## Search over share of Cd replaced by Ag for the lattice parameter a of Cd4Te2SeS (Pmm2)

Cd4Te2SeS (Pmm2): the share of Cd replaced by Ag that gives a lattice parameter a of 4.3960 Å within 0.0020 Å is sought. Each run uses PET-OMAD-S in UPET. We can compute at 0, 6.25, 12.5 and 25 %, and at no setting in between.

Run 1: 12.5 %, result 4.3910 Å. Result too low, direction unknown. At 25 %: 4.3612 Å. Direction reversed. Run at 6.25 % returns 4.3925 Å. Right direction, not far enough. Next run at 0 %: 4.3967 Å. This result is close enough to 4.3960 Å, and the search ends. Interpolated setting for exactly 4.3960 Å: about 1.04 %.